The question was which of 10 crystals that contain rhodium comes to a maximum zone-centre phonon frequency without LO shift of 424.3 cm⁻¹, within 10.0 cm⁻¹. I calculated the maximum zone-centre phonon frequency without LO shift one candidate at a time with PBE in VASP. The following table gives the volume per atom of all the candidates, as found in earlier calculations.

| candidate | volume per atom (Å³) |
|---|---|
| Al3Ni2Rh (P-3m1) | 12.685 |
| MgRh (CsCl type) | 15.203 |
| Al4RhIr3 (Im-3m) | 13.669 |
| NaRhO2 (Fd-3m) | 11.106 |
| NbRh3 (Cu3Au type) | 14.719 |
| Li2GaRh (F-43m) | 13.460 |
| Rh3Ge (Cu3Au type) | 14.213 |
| RhIr (P4/mmm) | 14.254 |
| MgRh2O4 (spinel) | 11.446 |
| LiRhO2 (Fd-3m) | 9.824 |

Earlier results for crystals that contain rhodium show that those with a larger volume per atom mostly have a lower maximum zone-centre phonon frequency without LO shift, and I used this to guide the choice.

The first candidate was Al4RhIr3, with a maximum zone-centre phonon frequency without LO shift of 335.0 cm⁻¹.

That is too low, so next I took a crystal with a smaller volume per atom: Li2GaRh, whose volume per atom is 13.460 Å³. It gave 424.0 cm⁻¹.

This is therefore the crystal the search was meant to find, reached after two runs.